**A density target and a screen of crystals that contain calcium**

Among 11 crystals that contain calcium, which one reaches a density of 5.9 g/cm³, within 0.1 g/cm³? Candidates are calculated one by one with PET-MAD-S 1.6 in UPET 0.3.1. The table lists the known mean atomic mass for each candidate.

\begin{tabular}{lr}
\hline
candidate & mean atomic mass (u) \\
\hline
CaCdPF (P4/nmm) & 51 \\
CaCd3Si (P4/nmm) & 81 \\
Ca2SbCl (P3m1) & 59 \\
Ca2In (Pnma) & 65 \\
Sr3CaS4 (Pm-3m) & 54 \\
CaW6O18 (P6/mmm) & 57 \\
SrCaCd4Sb4 (C2/m) & 106 \\
CaH2 (fluorite) & 14 \\
CaMgPI (R3m) & 56 \\
Ca2Mg4As3N (Cm) & 42 \\
Ca3Zr3Sn2C2 (P-4m2) & 66 \\
\hline
\end{tabular}

Earlier results for crystals that contain calcium show that those with a higher mean atomic mass mostly have a higher density, which helps guide the choice.

First up is CaH2, which gives 1.8 g/cm³. Since the result is below the target, I picked Ca3Zr3Sn2C2, with a higher mean atomic mass of 66 u, and got 5.1 g/cm³. From a linear estimate, the target should be near a mean atomic mass of 79 u. Among the remaining crystals, CaCd3Si (81 u) is closest and gives 5.9 g/cm³. It falls within the tolerance, so the crystal has been found.